Calculations with SCAN+rVV10, performed in VASP, are used to locate the strain along [0001] under uniaxial stress at which BN (P-6m2) has a volume per atom of 8.80 Å³, within 0.01 Å³. Calculations are available only at the following settings: 0, +0.5, +1 and +1.5 %.

The first run, at 0 %, gives 8.75 Å³. It is well established that stretching a crystal usually gives it more volume. As the current result was too low, the setting +1 % was the sensible next choice, and it returned 8.84 Å³. A straight line through the last two runs reaches the target at about +0.56 %. The nearest available setting is +0.5 %, which gives 8.80 Å³. With this result inside the tolerance, the search is complete after three runs.